Ru3Mo2 (R-3m): density as controlled by biaxial strain in the (10-10) plane

Using PBE in VASP, the biaxial strain in the (10-10) plane was adjusted from run to run to bring the density of Ru3Mo2 (R-3m) to 11.088 g/cm³, within 0.020 g/cm³. The available settings are limited to -2, -1, 0, +1 and +2 %.

The search begins at -1 %, which yields 11.348 g/cm³.

The current value is too high, and stretching a crystal usually lowers its density. The search therefore continued with 0 %, which produced 11.222 g/cm³.

The last two runs, joined by a straight line, point to about +1.1 %. Taking the nearest available setting, +1 %, gives 11.101 g/cm³.

The result falls within the tolerance, which completes the search.

The following table sets out each of these runs in turn, from first to last.

| strain (%) | density (g/cm³) |
|---|---|
| -1 | 11.348 |
| 0 | 11.222 |
| 1 | 11.101 |